One at a time, candidates from 12 crystals that contain selenium are calculated with HSE06 in the unnamed plane-wave code, until one shows a band gap of 3.04 eV within 0.10 eV. The table below gives the mean atomic mass of every candidate, which is known in advance.

```
candidate     structure  mean atomic mass (u)
CaSe        zinc blende                 59.52
MgSe           wurtzite                 51.64
SnSe2         CdI2 type                 92.22
Cd2TeSe           P-4m2                107.85
LiTlSe2           P-4m2                 92.32
K2Se       antifluorite                 52.39
Zn2SeS            P-4m2                 60.45
GeSe          rock salt                 75.80
GeSe2             I-42d                 76.86
MgHgSe2           P-4m2                 95.71
ZrSe2         CdI2 type                 83.06
CaSe          rock salt                 59.52
```

Earlier results for crystals that contain selenium show that those with a higher mean atomic mass mostly have a smaller band gap. This guides the choice of the next candidate. The search starts with Zn2SeS, whose band gap comes out as 2.68 eV. Since the value is too low, the search turns to a lower mean atomic mass, choosing K2Se (52.39 u). It gives 3.01 eV. Since the value is within the tolerance, this crystal is the answer, and no further crystals need to be checked.